Exercise: screening crystals that contain tin for a chosen Young's modulus

Among 17 crystals that contain tin, which one has a Young's modulus of 201.5 GPa, within 7.0 GPa? I find out with vdW-DF-cx calculations in SIESTA, one crystal at a time.

From earlier calculations I already know the mean nearest-neighbour distance of every candidate:

| candidate | structure | mean nearest-neighbour distance (Å) |
|---|---|---|
| Sn2PbSe2S | P3m1 | 2.980 |
| SnSeS | P3m1 | 2.675 |
| SnS2 | R-3m | 2.609 |
| SnSeS | P2/m | 2.668 |
| CdSn2Se2S | P3m1 | 2.877 |
| Ni2AgSn | Heusler | 2.662 |
| SnC | zinc blende | 2.206 |
| SiSnC2 | P-4m2 | 2.000 |
| CsSnCl3 | cubic perovskite | 3.022 |
| LiMgAuSn | F-43m | 2.891 |
| Sn2SeS | R-3m | 2.945 |
| OsSnSe | Pmn2_1 | 2.528 |
| Si3Sn | P-4m2 | 2.456 |
| GeSnPb2 | P-4m2 | 2.829 |
| LiMgPtSn | F-43m | 2.809 |
| CsSnI3 | cubic perovskite | 3.367 |
| LiMgPdSn | F-43m | 2.814 |

For crystals that contain tin, a larger mean nearest-neighbour distance has mostly gone with a lower Young's modulus in earlier results, and this guides my choice. I begin the search with SiSnC2 and obtain 284.8 GPa. Since the value is too high, I move to Si3Sn, whose mean nearest-neighbour distance is larger at 2.456 Å. The result is 109.8 GPa. From a linear estimate through the last two results, I expect the target near a mean nearest-neighbour distance of 2.217 Å. The closest remaining candidate is SnC, at 2.206 Å. It yields 194.9 GPa. That fits 201.5 GPa within the tolerance, and the search ends after three runs.